Target: a mean nearest-neighbour distance of 2.3826 Å, within 0.0300 Å, for one of 14 crystals of space group P-6m2. Calculations are done one at a time with PET-OMAD-S+D3(BJ) in UPET.

Listed below is the mean atomic mass of every candidate, known in advance.

| candidate | mean atomic mass (u) |
|---|---|
| AlBPN | 20.69 |
| Ca2BrCl3 | 44.40 |
| Be2GaN2Cl | 25.20 |
| W3MoS8 | 75.33 |
| SrCaO2 | 39.92 |
| AlB7N8 | 13.42 |
| WMo3O8 | 49.97 |
| AlGa3B4As4N4 | 39.69 |
| WSeS | 98.29 |
| Mg2PCl | 28.76 |
| WMoSe4 | 99.28 |
| W3MoO8 | 64.62 |
| Al2GaInN4 | 36.82 |
| AlGa3B4Sb4N4 | 51.40 |

Among crystals of space group P-6m2, a higher mean atomic mass mostly goes with a larger mean nearest-neighbour distance, according to earlier results. The choice follows this.

Beginning with AlBPN gives 1.8230 Å.

The result is below target. Next comes W3MoO8, whose mean atomic mass is higher at 64.62 u, and it gives 2.0261 Å.

To bring the value up, WMoSe4 is chosen (mean atomic mass 99.28 u, higher). Result: 2.5059 Å.

A straight line through the last two results puts the target at a mean atomic mass of about 90.37 u. Nearest among those left is WSeS (98.29 u), which gives 2.4505 Å.

The result is above target. Next comes W3MoS8, whose mean atomic mass is lower at 75.33 u, and it gives 2.3861 Å.

This crystal fits the target, and the search ends after five runs.